Nb2Mo5 (Fmmm): strain along [100] under uniaxial stress required for a given transverse strain

For Nb2Mo5 (Fmmm), the strain along [100] under uniaxial stress giving a transverse strain of -0.526 %, to within 0.050 %, was sought through a series of calculations with PBEsol in VASP 6.6.1. At no setting other than -2, -1, +1 and +2 % was a run possible.

At +1 %, the starting point, the result was -0.265 %. The result up to this point was too high. Because a crystal that is stretched in one direction usually shrinks across it, the setting was changed to +2 %. This gave -0.519 %. The target of -0.526 % was thereby met within the tolerance, and the search ended after two runs.